**Which strain along [010] under uniaxial stress gives Ti2CN (Pmm2) the wanted volume per atom**

The volume per atom of Ti2CN (Pmm2) was to be brought to 10.246 Å³, within 0.009 Å³, by choosing the strain along [010] under uniaxial stress. Each run used GFN1-xTB in tblite. Runs were possible only at -0.8, 0, +0.8 and +1.6 %.

The search started at 0 %, which gave 10.217 Å³. The last value came out too low. As stretching a crystal usually gives it more volume, the appropriate side was clear, and +0.8 % produced 10.264 Å³. No setting met the tolerance. The target of 10.246 Å³ lay between the results for 0 % and +0.8 %, two neighbouring settings, but neither result came within the tolerance. The closest was +0.8 %, at 10.264 Å³. A linear interpolation between the two results reached the target at about +0.49 %.